**Finding the biaxial strain in the (010) plane that gives Sc7InN8 (C2/m) the wanted strain normal to the plane**

For Sc7InN8 (C2/m), I look for the biaxial strain in the (010) plane that brings the strain normal to the plane to -0.24 %, with a tolerance of 0.04 %. Each run is a PET-MAD-S 1.6 calculation in UPET 0.3.1. I can only run the calculation at the following settings: -1, -0.5, +0.5 and +1 %.

The first run, at -1 %, gives 0.46 %. My result is too high at this point. Since a crystal that is stretched in a plane usually gets thinner across it, the next setting should be +0.5 %. It gives -0.22 %. With this I have reached -0.24 % within the tolerance, after two runs in all.